The aim was to find which of 13 crystals that contain lead had a volume per atom of 14.5 Å³, within 0.8 Å³. The volume per atom was calculated for one candidate at a time with PBEsol in Quantum ESPRESSO. The mean atomic mass of every candidate was already known and is listed below.

```
candidate            mean atomic mass (u)
ZrTiSnPb3O9 (Pm)                    68.23
Si4GePbN8 (I-4)                     36.02
Hg2GePbO6 (R32)                     77.70
HfTi2Pb3O9 (P4/mmm)                 69.32
ZrTiPb2O6 (P4mm)                    64.95
PdPb4 (Ccce)                       187.04
CdPbSe2 (P-4m2)                    119.39
LaPb2PO6 (Fm-3m)                    68.03
Sn2Pb3O7 (I4/mmm)                   80.92
ZrTi2Pb3O9 (Pmm2)                   63.50
SrPb3Te4 (Pm-3m)                   152.45
ZrTiPb2O6 (P4/mmm)                  64.95
FePb3N3 (P6_3/m)                   102.78
```

For crystals that contain lead, earlier results indicated that the volume per atom is mostly larger where the mean atomic mass is higher. This was used to pick candidates. The first candidate was Si4GePbN8, with a volume per atom of 11.0 Å³. Since the value was too low, ZrTi2Pb3O9 was calculated next, as its mean atomic mass of 63.50 u was higher. The result was 13.3 Å³. The straight line through the two latest results met the target at a mean atomic mass of about 77.84 u, and Hg2GePbO6, at 77.70 u, was the nearest candidate left. It gave 12.4 Å³. The result for Hg2GePbO6 moved away from the target, against the rule of thumb, so the mean atomic mass was not all that mattered. The search continued. Being too low, this pointed to a crystal with a higher mean atomic mass. The choice was FePb3N3, with 102.78 u, and it gave 18.3 Å³. From the last two results, a straight line pointed to a mean atomic mass of about 86.63 u. The remaining crystal closest to this was Sn2Pb3O7, with 80.92 u. Its result was 14.5 Å³. The value was within the tolerance, so this crystal was taken as the result of the search.